Target: electron affinity of 3.7 eV (tolerance 0.1 eV). Candidates: 13 films that contain lead. Method: PBE, VASP, one candidate per run. The table lists the band gap of every candidate, taken from earlier calculations.

```
candidate          crystal structure    film  band gap (eV)
MgPbO2(100)                   P4/nmm   6.4 Å            2.1
PbS(001)                   rock salt  18.1 Å            1.1
Pb2TeSe(11-20)                  R-3m   9.0 Å            1.0
Pb2O3(010)                    P2_1/c   8.6 Å            1.0
CaPbO2(100)                     Pmma   9.8 Å            1.3
Sn4PbTe4Se(110)                 I4mm  12.8 Å            0.5
Pb5SeS4(11-20)                  R-3m   4.3 Å            1.7
Pb6SeS5(100)                    C2/m  19.2 Å            0.3
SnPb4Se3S2(11-20)               R-3m   4.3 Å            1.4
Pb3SeS2(100)                    Imm2   4.3 Å            1.7
Sn2PbS3(10-10)                 P-3m1   3.6 Å            0.6
Ba2PbO4(001)                  I4/mmm  13.4 Å            1.4
SnPbSe2(100)                  P4/nmm   4.3 Å            1.3
```

The choice of the next candidate follows a trend seen in earlier results for films that contain lead: a larger band gap mostly comes with a smaller electron affinity.

First calculated: PbS(001), with an electron affinity of 3.3 eV. Too low. Next candidate with a smaller band gap: Sn2PbS3(10-10) (0.6 eV), result 4.0 eV. The result exceeds the target. The next choice, Pb2TeSe(11-20), has a larger band gap of 1.0 eV and gives 3.7 eV. Search complete: this crystal meets 3.7 eV.